## Solution: choosing among crystals that contain silicon by minimum direct gap

Problem: which of 12 crystals that contain silicon has a minimum direct gap of 5.9 eV, to within 0.2 eV? We calculate the minimum direct gap with HSE06 in VASP, one candidate at a time. The crystal structures had been relaxed with PBEsol before these calculations. The following table gives the known mean atomic mass of each candidate.

```
candidate,mean atomic mass (u)
SiGe2 (P-3m1),58
CsAlSiO4 (Pna2_1),36
Si5Ge6Pb (C2),65
Si7Ge (R3m),34
LiGaSi (half-Heusler),35
HfSiO4 (I4_1/amd),45
ScInSiGeO7 (P1),34
Si3Ge4 (R3m),54
Si3N4 (P6_3/m),20
ZnSiCS (R3m),34
LuY3Si6N8O6 (Cm),34
Ti2SiO6 (C222),24
```

For crystals that contain silicon, earlier results suggest a simple rule: a higher mean atomic mass usually means a smaller minimum direct gap. We let this rule steer the search.

The first calculation, for LiGaSi, gives 1.8 eV. With the value too low, the next choice is Si3N4, which has a lower mean atomic mass of 20 u and gives 6.0 eV. The search ends here, since this is the crystal we wanted.